### A target formation energy sought across crystals that contain calcium

The aim is to identify, among 9 crystals that contain calcium, a crystal whose formation energy is −3.15 eV/atom to within 0.10 eV/atom. Candidates are calculated one after another with PBE using the unnamed plane-wave code. Each candidate's volume per atom has already been calculated. The values are given in the table below.

```
candidate   structure  volume per atom (Å³)
CaAg4As2         R-3m                 20.27
Ba3CaZn2N4       Amm2                 21.49
Ca2Sc2O5         Ima2                 13.87
Ca2TaBiO6        I4/m                 14.43
CaSb2O6         P-31m                 13.91
Sr3CaSi8          R32                 23.07
Ca2Pd3Ge         R-3m                 19.18
CaLaTi2O6       Fm-3m                 12.05
BaSr2Ca15        C2/m                 44.49
```

The search draws on a tendency seen in earlier results for crystals that contain calcium, where those with a larger volume per atom mostly also have a higher formation energy.

The first calculation, for Sr3CaSi8, yields −0.36 eV/atom. As the result exceeds the target, the next candidate should have a smaller volume per atom. CaLaTi2O6, with 12.05 Å³, yields −3.15 eV/atom. With this result the target of −3.15 eV/atom is met within the tolerance, and this crystal is therefore the answer.